## Searching over pressure for a target lattice parameter b in BaHfTi2O7 (Imma)

For BaHfTi2O7 (Imma), we look for the pressure that gives a lattice parameter b of 7.21 Å (within 0.01 Å). Calculations with r2SCAN+rVV10 in the unnamed plane-wave code will tell us. We can only run the calculation at a fixed set of settings. These are 0, 4, 8, 12 and 16 GPa.

Our starting point is 0 GPa. There the value is 7.38 Å. We are too high at the moment. Recall that pressure usually shortens the lattice parameters. This points us to 8 GPa, which gives 7.28 Å. Draw a straight line through the last two runs. It reaches the target at about 13.6 GPa. The nearest available setting is 12 GPa. It gives 7.25 Å. From a straight line through the last two results, we expect the target near 17.3 GPa. The nearest setting on offer is 16 GPa. There we get 7.21 Å. That is within the tolerance, so the search ends.